To find the biaxial strain in the (001) plane giving AgNbO3 (P4/mbm) a band gap of 0.97 eV (tolerance 0.01 eV), a series of PBE calculations was run in CP2K 2026.2. The crystal structures had been relaxed with PBEsol before these calculations. Settings other than -2, -1, 0, +1 and +2 % cannot be run.

A first calculation at 0 % yields 0.87 eV. As the value is too low and one run gives no direction, a second calculation is performed at +2 %, with the result 0.96 eV. This meets the target of 0.97 eV within the tolerance, and the search stops here.